Target lattice parameter c of MnBi (NiAs type): scan over pressure

The task was to find the pressure at which the lattice parameter c of MnBi (NiAs type) reached 5.598 Å, within 0.007 Å. This was answered with calculations using revTPSS in VASP 6.6.1. Runs could be carried out only at 0, 1.5, 3, 4.5 and 6 GPa.

A first run was made at 0 GPa. It gave 5.678 Å. The value at that point was too high. Since pressure usually shortens the lattice parameters, the next run used 1.5 GPa, which gave 5.637 Å. From the last two runs, a linear estimate placed the target near 2.9 GPa. We used the closest available setting, 3 GPa, and obtained 5.601 Å. This met the requirement, and no further runs were made.